# Finding the shear strain between [010] and [001] that gives W2GeSn3 (Cm) a chosen mean nearest-neighbour distance

In this search, the setting that changes is the shear strain between [010] and [001], and the goal is a mean nearest-neighbour distance of 2.72 Å for W2GeSn3 (Cm), within 0.01 Å. All runs use PBEsol in GPAW. It helps to keep in mind that the calculations cover just 0, +2.25, +4.5 and +6.75 %, and nothing beyond these settings.

At 0 %, the starting point, the result is 2.78 Å.

The first run already used a setting at one end of the available range, and its result came out too high. That leaves only settings on one side to try, so the next run uses +2.25 %. It gives 2.76 Å.

A linear estimate from the last two runs puts the target near +6.7 %. The nearest setting we can use is +6.75 %, and it yields 2.72 Å.

The value now falls within the accepted range around the target, so the search is complete after three runs.